Among 9 crystals of space group P3m1 that contain phosphorus, the aim was to find one with a minimum direct gap of 0.974 eV, within 0.050 eV. Each candidate was calculated separately with PBE+D3(BJ) in GPAW 26.7.0. Before these calculations, all structures had been relaxed with PBE.

The following table lists the candidates with their mean atomic mass, which did not need to be calculated.

| candidate | mean atomic mass (u) |
|---|---|
| AlGa2P3 | 43.23 |
| GaIn2P3 | 65.38 |
| Ga2AsP | 61.34 |
| Al3As2P | 43.63 |
| GaIn2AsP2 | 72.71 |
| Al3SbAsP | 51.43 |
| AlGaInP3 | 50.74 |
| Al2GaAsP2 | 43.43 |
| AlB2AsP2 | 30.91 |

Among crystals of space group P3m1 that contain phosphorus, a higher mean atomic mass had mostly come with a smaller minimum direct gap in earlier results, so this trend was followed when picking candidates. The first candidate was AlGa2P3, with a calculated minimum direct gap of 1.496 eV. Since the result was above the target, I moved to a higher mean atomic mass and took Al3SbAsP (51.43 u). This gave 0.589 eV. From a straight line through the last two results, the target corresponded to a mean atomic mass of about 47.95 u. Among the candidates left, AlGaInP3 was nearest at 50.74 u. Its result was 1.050 eV. After three runs, the search ended without a match. Based on the results so far and the rule that guided the search, the wanted crystal should have had a mean atomic mass between 50.74 u and 51.43 u, but none of the untried candidates fell in that range. The closest result was that of AlGaInP3, at 1.050 eV.